Finding the pressure that gives C11F7 (C2/m) a target mean nearest-neighbour distance

The question addressed here is what pressure gives C11F7 (C2/m) a mean nearest-neighbour distance of 1.3339 Å, to within 0.0004 Å. Each step is a calculation with rVV10, carried out in the unnamed plane-wave code. The available settings are limited to 0, 2, 4 and 8 GPa.

A first calculation at 0 GPa returns 1.3417 Å.
It is known that pressure usually brings the atoms closer together. As the value at this point was too high, 2 GPa was chosen next and returned 1.3396 Å.
From a linear estimate the target should lie at roughly 7.4 GPa. The run is made at 8 GPa, the closest available setting, and returns 1.3336 Å.
As this is close enough to the target of 1.3339 Å, no further runs were needed.